Finding a crystal with a chosen formation energy among crystals of three elements

The task is to find a crystal among 8 crystals of three elements whose formation energy is −0.67 eV/atom. A deviation of 0.06 eV/atom is allowed. We calculate one candidate after another with PBE+D3(BJ)-ATM in the unnamed plane-wave code. The mean nearest-neighbour distance of each candidate was calculated earlier. The next table gives these values.

```
candidate	structure	mean nearest-neighbour distance (Å)
NaLiO2	P3m1	1.8970
NaLiS2	P3m1	2.4386
ScInN2	P4/mmm	2.2839
TiWO4	P-42_1m	1.9678
NaLiTe2	P3m1	2.9459
NaLiSe2	P3m1	2.6467
AlPO4	I-4	1.5765
ZrSiO4	P4/mmm	2.0714
```

The choice is guided by earlier results for crystals of three elements. In those, the mean nearest-neighbour distance and the formation energy mostly increase together. A larger mean nearest-neighbour distance therefore points to a higher formation energy. The first candidate is NaLiO2. Its formation energy comes out as −1.24 eV/atom. This is too low. So we pick a crystal with a larger mean nearest-neighbour distance: ZrSiO4, with 2.0714 Å. It gives −2.34 eV/atom. ZrSiO4 did not behave as the rule of thumb predicts. Its result moved away from the target. The mean nearest-neighbour distance is only a rough guide. We go on. We are below the target. Next is NaLiTe2, with a larger mean nearest-neighbour distance of 2.9459 Å. Its result is −0.67 eV/atom. The tolerance is met. We have found the crystal we were looking for.